Target shortest interatomic distance of TlBr (CsCl type) and the uniaxial strain along z that yields it

We search for the uniaxial strain along z at which the shortest interatomic distance of TlBr (CsCl type) reaches 3.335 Å within 0.003 Å, using LDA calculations in the unnamed plane-wave code. The available settings are limited to -1, 0, +1.5 and +2 %.

At 0 %, the first calculation yields 3.325 Å. The current value is too low. Since stretching a crystal usually moves its atoms apart, the next run uses +2 % and gives 3.347 Å.

A linear estimate from the last two runs places the target near +0.91 %. We run the closest available setting, +1.5 %, and obtain 3.342 Å. No setting meets the tolerance. The target of 3.335 Å lies between the results for 0 % and +1.5 %, which are neighbouring settings, but neither result falls within the tolerance. The closer of the two is +1.5 %, with 3.342 Å. A linear interpolation between the two results reaches the target at about +0.88 %.